The formation energy is calculated with PET-OMat-S in UPET for one candidate at a time, until one of 8 crystals of space group P-6 that contain phosphorus gives -0.2658 eV/atom within 0.0400 eV/atom. Values of mean nearest-neighbour distance already calculated for the candidates are collected in the following table.

| candidate | mean nearest-neighbour distance (Å) |
|---|---|
| Ba3Hg3As2P | 3.157 |
| Ca3Ag3As2P | 2.815 |
| Si3Ge3P8 | 2.293 |
| Ca3Ag3SbP2 | 2.830 |
| Si3Pb3P8 | 2.382 |
| Ta2VP3 | 2.419 |
| Mg5Co9P7 | 2.297 |
| Si3Sn3P8 | 2.351 |

Earlier results for crystals of space group P-6 that contain phosphorus show that those with a larger mean nearest-neighbour distance mostly have a lower formation energy. This is used to guide the choice of candidates.

The search starts with Si3Pb3P8, for which 0.3064 eV/atom is obtained. Since the value is too high, Ca3Ag3As2P is calculated next for its larger mean nearest-neighbour distance of 2.815 Å. The result is -0.7724 eV/atom. The result is too low. Ta2VP3, whose mean nearest-neighbour distance is smaller at 2.419 Å, follows and gives -0.2813 eV/atom. With three runs made in total, this crystal is identified as the one sought.